For SnPbCl4 (single layer), the strain along a shortest lattice vector under uniaxial stress is sought at which the band gap equals 2.386 eV to within 0.006 eV. The calculations employ PW91 and were run in FLEUR. The structures used here were relaxed beforehand with PBE. The available settings are limited to 0, +1, +2 and +4 %, and calculations at intermediate values are not possible.

The initial run was made at 0 % and produced 2.498 eV. The first run used the setting at one end of the range, and its value came out too high. That leaves only the settings on one side, so +1 % is tried next. It gives 2.471 eV. A straight line through the last two runs reaches the target at about +4.1 %. The nearest available setting is +4 %, which gave 2.387 eV. This value agrees with the target of 2.386 eV within the tolerance, and the search ends here.